Among 8 crystals of space group F-43m that contain rhodium, a shear modulus of 41 GPa, within 2 GPa, is sought. Each candidate is calculated in turn with PBEsol in VASP. Earlier calculations provide the formation energy listed below for each candidate.

| candidate | formation energy (eV/atom) |
|---|---|
| Li2AlRh | -0.450 |
| Li2GaRh | -0.460 |
| LiMgRhSn | -0.544 |
| MnCoRhGe | -0.314 |
| TaRhWMo | -0.036 |
| AlNiRhRu | -0.307 |
| Li2InRh | -0.356 |
| ZnCdRh4O8 | -0.948 |

For crystals of space group F-43m that contain rhodium, earlier results link a higher formation energy to a higher shear modulus in most cases. The choice follows this rule.

The search starts with TaRhWMo, which gives 83 GPa.

Too high. Next is a crystal with a lower formation energy: Li2GaRh, at -0.460 eV/atom. It gives 39 GPa.

The result is within the tolerance. This crystal is the one sought, found after two runs.